Search over the biaxial strain in the (110) plane for a specified mean nearest-neighbour distance in BaTiO3 (cubic perovskite)

For BaTiO3 (cubic perovskite), we look for the biaxial strain in the (110) plane giving a mean nearest-neighbour distance of 2.1676 Å, accepting results within 0.0008 Å. The calculations use rigid-ion Morse in LAMMPS 22 Jul 2025. Runs are possible at -0.75, 0, +0.75 and +1.5 % and at no other setting.

We start at -0.75 %, which gives 2.1556 Å.

Because stretching a crystal usually moves its atoms apart and the current value is too low, the workflow selects +0.75 % as the next setting. It returns 2.1697 Å.

Since -0.75 % and +0.75 % bracket the target, 0 % is tried next and gives 2.1671 Å.

The run at 0 % gives 2.1671 Å, which is close enough to 2.1676 Å. In total, three runs were needed.